We search 13 crystals that contain zinc for an effective electron mass of 0.165 mₑ, allowing 0.010 mₑ. The effective electron mass of each candidate is computed separately with r2SCAN in GPAW. Known values of the minimum direct gap, from earlier calculations, are as follows:

| candidate | structure | minimum direct gap (eV) |
|---|---|---|
| RbZn2BCl2O3 | R32 | 4.8 |
| Zn3CdO4 | Cm | 0.7 |
| Ca3ZnO4 | Cmmm | 3.7 |
| ZnSe | P3m1 | 1.9 |
| ZnGa4CdSe8 | C2 | 2.0 |
| MgZn2O3 | Imm2 | 2.0 |
| ZnCd3Se4 | P2_1 | 1.2 |
| ZnCd4HgTe6 | Pm | 0.9 |
| Zn2SnO4 | Imma | 1.6 |
| Zn5Te4Se | Cm | 1.6 |
| Zn2SiGeSb4 | Pc | 0.5 |
| ZnCd5Se3S3 | P3m1 | 1.1 |
| ZnCdO2 | P-4m2 | 0.3 |

The choice is guided by earlier results for crystals that contain zinc: where the minimum direct gap is larger, the effective electron mass is mostly larger as well.

We begin with ZnCdO2, which gives 0.082 mₑ.

Too low. The next choice is ZnCd3Se4, whose minimum direct gap of 1.2 eV is larger, and its result is 0.104 mₑ.

A linear estimate from the last two results gives a minimum direct gap of about 3.7 eV. The closest remaining candidate is Ca3ZnO4, at 3.7 eV, which yields 0.363 mₑ.

A straight line through the last two results puts the target at a minimum direct gap of about 1.8 eV. Of the remaining candidates, ZnSe comes nearest (1.9 eV), and it gives 0.128 mₑ.

To raise the value, the next candidate has a larger minimum direct gap. This is ZnGa4CdSe8 at 2.0 eV, giving 0.168 mₑ.

With this, the crystal that was looked for is found.